A crystal with an ionisation energy of 6.5 eV, within 0.1 eV, was sought among 10 films with (100) faces. The ionisation energy was calculated for one candidate after another with PBEsol in CP2K 2026.2. The calculations were done on structures that had previously been relaxed with HSE06.

Listed below is the band gap of each candidate, taken from earlier calculations.

```
candidate        crystal structure    film  band gap (eV)
Sr3SiO(100)                   Pnma   3.5 Å           0.15
Zn2GeSnAs4(100)                I-4  14.4 Å           0.47
TaZn2N3(100)                Cmc2_1   9.7 Å           2.29
CdHg2Se2S(100)              Cmc2_1  19.2 Å           0.43
HfO2(100)                   P2_1/c   5.0 Å           3.71
Ba2Cu2O3(100)                 C2/m  19.4 Å           1.67
Cd4HgTe4Se(100)               Imm2   6.8 Å           1.37
SrAlGaSe4(100)              P4/nbm   3.8 Å           2.30
TeO2(100)               P2_12_12_1   8.6 Å           2.53
ZnCd4Te4Se(100)              I-4m2   4.5 Å           1.87
```

Among films with (100) faces, earlier results indicate that the ionisation energy is mostly higher where the band gap is larger. This served as a guide in the search.

1. For CdHg2Se2S(100), the first candidate, the ionisation energy came out as 5.4 eV.
2. To bring the result up, Cd4HgTe4Se(100) was taken next, as its band gap of 1.37 eV is larger. It gave 5.2 eV.
3. The result for Cd4HgTe4Se(100) moved away from the target, against the rule of thumb, so the band gap is not all that counts. The search was continued. To bring the result up, SrAlGaSe4(100) was taken next, as its band gap of 2.30 eV is larger. It gave 5.8 eV.
4. A straight line through the last two results puts the target at a band gap of about 3.39 eV. Of the candidates left, HfO2(100) comes nearest (3.71 eV), and it gave 7.6 eV.
5. From a straight line through the last two results, a band gap of about 2.85 eV would be needed. TeO2(100), with 2.53 eV, is the closest of those left and gave 6.5 eV.

This crystal is therefore the one that was looked for, and the search was ended there.